Target surface energy: 1.78 J/m², within 0.10 J/m². Candidates: 12 films that contain tungsten. Calculated one by one, PBEsol, Quantum ESPRESSO.

Each candidate already has a calculated mean nearest-neighbour distance. The values are below.

| candidate | crystal structure | film | mean nearest-neighbour distance (Å) |
|---|---|---|---|
| AgW3(010) | Cmmm | 6.6 Å | 2.6720 |
| NbW2Mo(010) | Cmm2 | 4.5 Å | 2.5703 |
| W2Mo(001) | Fmmm | 6.7 Å | 2.6623 |
| WMoN(11-20) | R3m | 7.2 Å | 2.0406 |
| CaWO4(101) | I4_1/a | 9.5 Å | 1.8817 |
| TaWMo(010) | Fmm2 | 6.8 Å | 2.7085 |
| NbW2Mo2(010) | Fmm2 | 9.0 Å | 2.6802 |
| W2Mo5(001) | C2/m | 15.5 Å | 2.6374 |
| WO3(100) | P4/ncc | 7.9 Å | 1.7702 |
| CoWP(010) | Pnma | 5.6 Å | 2.2560 |
| W2MoSi6(001) | Fmmm | 20.4 Å | 2.5549 |
| WN(11-20) | wurtzite | 7.2 Å | 1.9807 |

For films that contain tungsten, a larger mean nearest-neighbour distance mostly goes with a higher surface energy. That is from earlier results. We use it to pick the next candidate.

WMoN(11-20) first. Result: 3.20 J/m². Over target, so smaller mean nearest-neighbour distance next. Candidate WO3(100), mean nearest-neighbour distance 1.7702 Å. Result: 0.94 J/m². Linear estimate for mean nearest-neighbour distance: 1.8707 Å. CaWO4(101) is closest among those left, with 1.8817 Å. Value 0.62 J/m². Wrong direction with CaWO4(101), despite its mean nearest-neighbour distance. Keep searching. Under target, so larger mean nearest-neighbour distance next. Candidate WN(11-20), mean nearest-neighbour distance 1.9807 Å. Result: 1.75 J/m². The crystal we looked for is found. The search ends.